**Band gap of CaSb2O6 (P-31m) as a function of biaxial strain in the (10-10) plane**

We seek the biaxial strain in the (10-10) plane that brings the band gap of CaSb2O6 (P-31m) to 2.792 eV, within 0.006 eV, using PBEsol calculations in Quantum ESPRESSO 7.5. The admissible settings are 0, +0.8, +1.6 and +2.4 %, and no others.

Starting at 0 %: 2.808 eV. Since the first run already sat at an end of the range and came out too high, every remaining candidate lies on one side of it. Next: +0.8 %. Result: 2.779 eV. No setting meets the target. The neighbouring settings 0 % and +0.8 % give results on either side of 2.792 eV, but neither lies within the tolerance. The closer is +0.8 %, with 2.779 eV. Linear interpolation between the two results reaches the target at about +0.44 %.